Sought: the pressure at which the lattice parameter b of HfSeS (C2/m) reaches 3.6195 Å, within 0.0040 Å. This is answered by calculations with PET-MAD-S 1.6+D3(BJ) in UPET 0.3.1. The available settings are limited to 0, 1.5, 3, 4.5 and 6 GPa.

The first run is made at 0 GPa. Result: 3.6882 Å. So far the result is too high. It is known that pressure usually shortens the lattice parameters. The next setting was therefore 1.5 GPa, which gave 3.6632 Å. A straight line through the last two runs reaches the target at about 4.1 GPa. The nearest available setting, 4.5 GPa, gives 3.6195 Å. This is close enough to the target. The search was completed in three runs.